The minimum direct gap of W2SeS3 (P3m1) depends on the pressure. We look for the setting that gives 1.932 eV, within 0.010 eV. Each run uses GFN1-xTB in tblite 0.8.0. Only a fixed set of settings is available: 0, 1.5, 3 and 4.5 GPa.

The search starts at 0 GPa, with a result of 1.701 eV.
With the first run placed at the extreme end of the range and its result too low, the search could only move in one direction. 3 GPa was therefore tried next, giving 1.859 eV.
The last two runs give a linear estimate of about 4.4 GPa. We choose 4.5 GPa, the closest setting, and find 1.937 eV.
That is close enough to 1.932 eV, and we stop here after three runs.